The aim was to find the biaxial strain in the (10-10) plane that brings the strain normal to the plane of Co3PdSi4 (R3) to 1.838 %, within 0.200 %. The calculations used WC in SIESTA. Calculations are available only at -2, -1, +1 and +2 %.

A first calculation at +2 % yielded -1.657 %. So far the result is too low. It is known that a crystal that is stretched in a plane usually gets thinner across it. The search therefore moves to -1 %. There the value is 0.936 %. Drawing a straight line through the last two results gives about -2.0 % for the target. The closest setting available, -2 %, gave 1.941 %. This meets the tolerance. In total, the search required three runs.